Finding a crystal with a given minimum direct gap among crystals of space group R-3m that contain oxygen

The question is which of 13 crystals of space group R-3m that contain oxygen has a minimum direct gap of 2.892 eV, within 0.090 eV. It is answered by calculating the minimum direct gap of the candidates one by one, with WC in GPAW 26.7.0. The crystal structures used here had been relaxed beforehand with a different method, PBEsol.

The table below gives the known mean atomic mass of all candidates.

| candidate | mean atomic mass (u) |
|---|---|
| AlCuO2 | 31 |
| LaCuO2 | 59 |
| BaZnC2O6 | 32 |
| MgZnO2 | 30 |
| BaMgC2O6 | 28 |
| RbYO2 | 52 |
| Zn2Al3GaO8 | 29 |
| InCuO2 | 53 |
| BaCdC2O6 | 37 |
| BaCaC2O6 | 30 |
| HfGeO4 | 53 |
| HfTiO4 | 48 |
| Zn2Al3InO8 | 32 |

From earlier results it is known that, for crystals of space group R-3m that contain oxygen, the minimum direct gap is mostly smaller when the mean atomic mass is higher. This rule, which is limited to crystals of space group R-3m that contain oxygen, is followed here. First, BaMgC2O6 is calculated, and a value of 4.173 eV is found. The value is too high. The next candidate is therefore HfTiO4, whose mean atomic mass of 48 u is higher, and 1.832 eV is found for it. By a linear estimate through the last two points, a mean atomic mass of about 39 u would be needed. Of the candidates not yet calculated, BaCdC2O6 comes nearest, at 37 u, and its result is 2.796 eV. This result is too low, so a crystal with a lower mean atomic mass is chosen next: Zn2Al3InO8, whose mean atomic mass is 32 u. It gives 2.921 eV. This crystal is therefore the one that was looked for, and the search is complete.